Which of 9 crystals with the half-Heusler structure that contain bismuth has a minimum optical phonon frequency of 109.62 cm⁻¹, within 3.00 cm⁻¹? Candidates are calculated one after another with PET-OMat-S in UPET. The table below lists the bulk modulus of every candidate, as obtained in earlier calculations.

\begin{tabular}{lr}
\hline
candidate & bulk modulus (GPa) \\
\hline
YPtBi & 79.3 \\
DyPtBi & 85.9 \\
TiCoBi & 124.9 \\
YNiBi & 81.5 \\
CeCuBi & 62.9 \\
NbFeBi & 163.6 \\
LaPtBi & 78.0 \\
LuPtBi & 94.9 \\
YPdBi & 72.9 \\
\hline
\end{tabular}

For crystals with the half-Heusler structure that contain bismuth, earlier calculations indicate that the minimum optical phonon frequency is mostly higher where the bulk modulus is higher. Candidates are selected with this in mind.

For LaPtBi, the first candidate, the minimum optical phonon frequency comes out as 81.71 cm⁻¹.

Since the value is too low, LuPtBi is calculated next for its higher bulk modulus of 94.9 GPa. The result is 113.29 cm⁻¹.

A linear estimate from the last two results places the target near a bulk modulus of 92.9 GPa. The closest remaining candidate, DyPtBi at 85.9 GPa, yields 109.79 cm⁻¹.

This crystal is therefore the one that was sought, and the search ends.